Using PBEsol in VASP 6.6.1, I search for the biaxial strain in the (001) plane at which the band gap of Sr3Ti2SnO9 (Cmmm) equals 2.317 eV, within 0.005 eV. I can only run the calculation at the following settings: 0, +0.8, +1.6 and +2.4 %.

The first run, at 0 %, gives 2.418 eV.

At the extreme setting I started from, the result was too high. With just one direction left open, +1.6 % is next, and it gives 2.347 eV.

A linear estimate based on the last two runs gives about +2.28 %. Since +2.4 % is the nearest setting available, I run it and find 2.317 eV.

That meets the tolerance, and the search is complete.